We search for the biaxial strain in the (0001) plane at which the minimum direct gap of ZnSnO3 (R32) reaches 1.222 eV within 0.003 eV, computing each run with RPBE in ABINIT 10.8.3. We take the crystal structures as relaxed with PBE and do not relax them again. We restrict the calculations to the settings -2.4, -1.2, 0, +1.2 and +2.4 %, since the setup admits no others.

Starting at +2.4 %, we find 1.095 eV.

The first run uses the outermost setting and returns a value that is too low, so every remaining candidate lies on one side of it. The next run uses +1.2 % and gives 1.147 eV.

A straight line through the last two runs reaches the target at about -0.5 %. The nearest available setting is 0 %, and it gives 1.188 eV.

A straight line through the two latest runs points to about -1.0 %. The closest available setting, -1.2 %, returns 1.216 eV.

The last step goes the right way but not far enough, so we continue to -2.4 %. It gives 1.233 eV.

The target of 1.222 eV lies between the results for the neighbouring settings -2.4 % and -1.2 %, but neither result falls within the tolerance. The closest is -1.2 % with 1.216 eV. A straight line between the two results reaches the target at about -1.6 %.